# Dependence of the density of Sn3SeS5 (P3m1) on pressure

The question is at which pressure the density of Sn3SeS5 (P3m1) reaches 4.88 g/cm³, within 0.01 g/cm³. Calculations with r2SCAN+rVV10 in VASP 6.6.1 answer it. Calculations are available only at 0, 0.5, 1 and 1.5 GPa, so the answer must be chosen from these settings.

In the first run, at 0.5 GPa, the value obtained is 4.75 g/cm³. Because pressure raises the density, a value that is too low calls for a move to 1.5 GPa. That setting gives 4.88 g/cm³. The target of 4.88 g/cm³ is thereby reached within the tolerance, after two runs in total.